# Volume per atom of Fe3TeO6 (R3) as a function of strain along [0001] under uniaxial stress

At what strain along [0001] under uniaxial stress does the volume per atom of Fe3TeO6 (R3) come to 11.537 Å³, within 0.008 Å³? To answer this, we carried out SevenNet-0 calculations with SevenNet. Only the settings -0.75, 0, +0.75 and +1.5 % are accessible in these calculations.

The first run, at +0.75 %, gives 11.643 Å³. At this point the value is too high. It is known that stretching a crystal usually gives it more volume. Following this, we chose -0.75 %, which gives 11.540 Å³. That result lies within the tolerance, so the search stops after two runs.